Which share of Si replaced by Sn gives Si5GeN8 (Pm) the lattice parameter b I wanted

I wanted to find the share of Si replaced by Sn at which Si5GeN8 (Pm) has a lattice parameter b of 3.2066 Å, give or take 0.0200 Å, and used PBE in the unnamed code to get there. The only settings I can do runs at are 0, 20, 60, 80 and 100 %.

At 0 % the first calculation gives 2.9563 Å. A run at one limit of the range gave a value that is too low. The search can only move inward from there. Next comes 20 %, with a result of 3.0384 Å. A linear estimate from the last two runs gives roughly 61 %, so the next run was at 60 %, the closest I can do, with 3.2054 Å. Since this is within the tolerance, I ended the search here.